### CdS (wurtzite): choosing the biaxial strain in the (0001) plane to reach a target maximum zone-centre phonon frequency without LO shift

For CdS (wurtzite), we search for the biaxial strain in the (0001) plane that brings the maximum zone-centre phonon frequency without LO shift to 295.9 cm⁻¹ within 0.8 cm⁻¹. Each run is a PBEsol calculation in VASP. For this question the available settings are -1.2, 0, +1.2 and +2.4 %. Intermediate values cannot be run.

A first run at +1.2 % yields 291.4 cm⁻¹. The value is below the target. With only one point we cannot tell the direction, so we try -1.2 % next and get 301.6 cm⁻¹.

Following a straight line through the last two runs leads to roughly +0.1 %. The closest available setting, 0 %, yields 296.3 cm⁻¹. This meets the target of 295.9 cm⁻¹ within the tolerance, so no further runs are needed.